## Finding the pressure that gives ScAl2InN4 (P3m1) a chosen density

At which pressure does the density of ScAl2InN4 (P3m1) come to 4.519 g/cm³, within 0.008 g/cm³? Calculations with MACE-MPA-0+D3(BJ) in MACE 0.3.16 answer this. Runs are available only at the following settings: 0, 1.5, 3 and 4.5 GPa.

The search starts at 4.5 GPa, which gives 4.578 g/cm³. Going to 1.5 GPa is the natural next step, because the value is too high and pressure raises the density. The run at 1.5 GPa gives 4.502 g/cm³. The target lies between the results at 1.5 GPa and 4.5 GPa, so the next run is at 3 GPa, between the two. It gives 4.541 g/cm³. Here the search runs out of settings. The result for 1.5 GPa and the result for 3 GPa sit on either side of 4.519 g/cm³, but neither is within the tolerance. Of the two, 1.5 GPa comes closest with 4.502 g/cm³. Joining the two results with a straight line reaches 4.519 g/cm³ near 2.2 GPa.